### Tuning the elastic constant C12 of MgH2O2 (P-3m1) by pressure

The aim is to find the pressure that gives MgH2O2 (P-3m1) an elastic constant C12 of 50.69 GPa, to within 0.90 GPa. Runs with PBE+D3(BJ) in Quantum ESPRESSO settle the question. Runs are available only at the following settings: 0, 1.5, 3 and 6 GPa.

The search starts at 0 GPa, which gives 46.18 GPa.

Since the first value, taken at one end of the available settings, was too low, the remaining candidates all lie on a single side. Next comes 1.5 GPa, and it gives 51.03 GPa. That falls within the tolerance, which completes the search in two runs.